**Locating a target ionisation energy within films that contain hydrogen**

Among 8 films that contain hydrogen, one with an ionisation energy of 4.67 eV, within 0.10 eV, is sought. The ionisation energy is calculated for one candidate at a time at the PBE level with SIESTA 5.4.2.

Earlier calculations provide the band gap of every candidate, and these values are collected below.

```
candidate         crystal structure                              film  band gap (eV)
Ge3H(111)                         –  10 Å, H-capped, H at the surface           0.69
Sr2PH(11-20)                   P3m1                             8.8 Å           1.49
CaH2(010)                      Pnma                             3.5 Å           3.69
Li3Al3H2F10(110)                  –             9 Å, H at the surface           5.57
LaH2F(11-20)                 P6/mmm                             4.1 Å           3.26
LiH(110)                  rock salt                            18.3 Å           2.95
BaHCl(100)                   P4/nmm                             8.8 Å           4.15
RbKH2(11-20)                   R-3m                             6.2 Å           2.14
```

Earlier results for films that contain hydrogen show that a larger band gap mostly goes with a higher ionisation energy, and this trend is used to guide the choice of candidates. For LiH(110), chosen as the starting candidate, the ionisation energy is found to be 4.17 eV. The value falls short of the target, so a candidate with a larger band gap is chosen. For LaH2F(11-20) (3.26 eV), 4.75 eV is obtained. This result is within the tolerance, so this crystal was identified as the one sought.